The task is to find the biaxial strain in the (001) plane at which TiAlNi2 (Heusler) has a density of 6.399 g/cm³, within 0.007 g/cm³, using PBEsol calculations in Quantum ESPRESSO 7.5. Here the choice is restricted: a run can be set up at -1.6, -0.8, 0, +0.8 and +1.6 %, but nowhere else.

At 0 %, the starting point, the result is 6.457 g/cm³. It is well established that stretching a crystal usually lowers its density. Given that the current value is too high, +1.6 % is the natural next choice, and it yields 6.378 g/cm³. The last two points, joined by a straight line, suggest about +1.17 %. Taking the nearest setting, +0.8 %, the result is 6.415 g/cm³. The search ends without a match. The settings +0.8 % and +1.6 % are neighbours, and the target of 6.399 g/cm³ lies between their results, yet neither comes within the tolerance. The closer of the two is +0.8 %, with 6.415 g/cm³, and a straight line between the two results reaches the target at about +1.15 %.